## Finding the share of In replaced by Al that gives InN (zinc blende) a chosen lattice parameter a

This section searches for the share of In replaced by Al that gives InN (zinc blende) a lattice parameter a of 4.376 Å, within 0.030 Å, using r2SCAN+D4 in VASP 6.6.1. In this workflow the setting can take the values 0, 25, 50, 75 and 100 % and nothing in between.

At 50 %, the first calculation gives 4.665 Å. This is above the target, and one run does not show which way to go, so a second run is made at 25 %. It gives 4.824 Å. A linear estimate based on the last two runs points to about 95 %. At 100 %, the closest setting available, we obtain 4.356 Å. The result is within the tolerance, which ends the search.